The goal is a minimum direct gap of 5.164 eV, within 0.200 eV, among 11 crystals that contain carbon. Each candidate is calculated in turn, using HSE06@PBE in GPAW. Before these calculations, the crystal structures were relaxed with r2SCAN.

Known values of mean atomic mass for all candidates:

```
candidate     structure  mean atomic mass (u)
CaC2               R-3m                  21.4
SrAs2C             R-3m                  62.4
GeC         zinc blende                  42.3
SiC               P-6m2                  20.0
Si2CO6             C222                  18.2
Be2C       antifluorite                  10.0
Rb2PtC2           P-3m1                  78.0
LiBC           P6_3/mmc                   9.9
GeC              P6_3mc                  42.3
Si7PbC8              Pm                  31.2
CaAs2C             R-3m                  50.5
```

For crystals that contain carbon, earlier results mostly pair a higher mean atomic mass with a smaller minimum direct gap. Candidates are picked with this in mind. Starting from SrAs2C, the calculated minimum direct gap is 1.390 eV. The value lies below the target. Next is CaC2, whose mean atomic mass of 21.4 u is lower, and it gives 5.228 eV. With this result, the crystal that was looked for is found after two runs.